We search for the pressure that brings the lattice parameter a of InCuAgSn (Pm) to 5.720 Å ± 0.001 Å. All runs use PET-OMat-S in UPET 0.3.1. Calculations can be done at 0, 0.5, 1 and 2 GPa only.

A first calculation at 0 GPa yields 5.727 Å. The value so far is too high. Since pressure usually shortens the lattice parameters, the next setting is 0.5 GPa. It gives 5.723 Å. Drawing a straight line through the last two results gives about 0.87 GPa. At 1 GPa, the nearest setting, the result is 5.722 Å. From a straight line through the last two points, the target lies at about 2.00 GPa. The run at 2 GPa gives 5.719 Å. The result meets the target of 5.720 Å within the tolerance. The search ends after four runs.